Here is how I searched 10 crystals that contain aluminium for a band gap of 0.7 eV, within 0.1 eV. The runs used PBE in CP2K 2026.2, one candidate at a time. Here is the volume per atom of each candidate from earlier calculations.

```
candidate  structure  volume per atom (Å³)
AlGaInN3          Cc                 12.73
LaAlGe        I4_1md                 23.87
Al3NO3          R-3m                  9.32
ScAlGaN3        P3m1                  9.95
Al2MoO6     P4_2/mnm                  9.89
Al4Ni3            Cm                 13.27
AlIn3P2N2       P3m1                 19.67
Zr2AlTlO6       Amm2                 18.59
Al3InN4       P4/mmm                  9.87
Al2Cd3Pt3       Pmm2                 18.46
```

Earlier results for crystals that contain aluminium show that those with a larger volume per atom mostly have a smaller band gap. I used that to pick the next candidate.

1. The first run was for Al2Cd3Pt3. It gave a band gap of 0.0 eV.
2. That falls short. A crystal with a smaller volume per atom should help, so I ran Al4Ni3, whose volume per atom is 13.27 Å³. It gave 0.0 eV.
3. The result was below the target. So I went to a smaller volume per atom and chose Al2MoO6 (9.89 Å³). That gave 0.7 eV.

This one fits, so I stopped here.